## Selecting from phosphorus vacancies a crystal with a required defect formation energy

Out of 9 phosphorus vacancies, I looked for one with a defect formation energy of 4.07 eV, within 0.09 eV. Each candidate was calculated in turn using PBE in the unnamed code.

The table below lists the maximum shift of a host atom of each candidate, taken from earlier calculations.

| candidate | crystal structure | defect | max. shift of a host atom (Å) |
|---|---|---|---|
| Cs4PBr | R-3m | P vacancy, cell of 23 atoms | 0.269 |
| Al2GaIn2P5 | Pm | P vacancy (site 8 of 10), cell of 39 atoms | 0.538 |
| Hf2Si2PI | P4mm | P vacancy, cell of 23 atoms | 0.151 |
| In6AsP5 | C222 | P vacancy (site 3 of 3), cell of 23 atoms | 0.451 |
| WP | Pnma | P vacancy, cell of 31 atoms | 0.098 |
| Ta2AsP | Imm2 | P vacancy, cell of 35 atoms | 0.061 |
| Al3InSb2P2 | Cm | P vacancy (next to 2 Al and 2 In), cell of 31 atoms | 0.617 |
| Nb4AsP3 | C2 | P vacancy (site 1 of 2), cell of 31 atoms | 0.054 |
| Nb2AsP | Imm2 | P vacancy, cell of 35 atoms | 0.059 |

For phosphorus vacancies, earlier results suggest that a larger maximum shift of a host atom usually goes with a lower defect formation energy. This trend helped to decide which candidate to try next.

The search started with the P vacancy in Ta2AsP, giving a defect formation energy of 4.43 eV. The value is above the target, so the next candidate has a larger maximum shift of a host atom. This is the P vacancy in Hf2Si2PI (0.151 Å), which gives 2.09 eV. As this is too low, a crystal with a smaller maximum shift of a host atom was needed, and the P vacancy in WP, at 0.098 Å, gives 3.03 eV. The closest result obtained was 4.43 eV, for the P vacancy in Ta2AsP. According to the trend in the results and the guiding rule, a maximum shift of a host atom between 0.061 Å and 0.098 Å would be needed, but no candidate left to try had a value in that range, and so the search was brought to an end at this point.